Calculations with r2SCAN in GPAW 26.7.0 were used to find the biaxial strain in its plane giving CdI2 (single layer) a film height of 3.361 Å, within 0.007 Å. Only the settings -2, -1, 0, +1 and +2 % were available for the runs.

The run at 0 % came first and gave 3.432 Å. The result exceeded the target, but a single run gave no direction. A second run at −2 % gave 3.505 Å. A straight line through the last two runs reached the target at about +1.9 %. The nearest setting available, +2 %, gave 3.358 Å. This was within the tolerance, and the search ended after three runs.